**Pressure as a control on the lattice parameter a of TiTaWN3 (Pm)**

Calculations with MACE-MPA-0 in MACE are used to determine the pressure at which TiTaWN3 (Pm) has a lattice parameter a of 5.723 Å, to within 0.001 Å. No settings other than 0, 1.5, 3 and 4.5 GPa were considered in the runs.

The first run, at 0 GPa, gives 5.740 Å. The current value is too high, and the physics offers a clear guide here: pressure usually shortens the lattice parameters. Following this, the search turns to 1.5 GPa, where the value is 5.731 Å. A straight line through the last two runs reaches the target at about 2.8 GPa. The nearest available setting is 3 GPa, which gives 5.723 Å. The value falls within the tolerance, and the search stops here, having used three runs.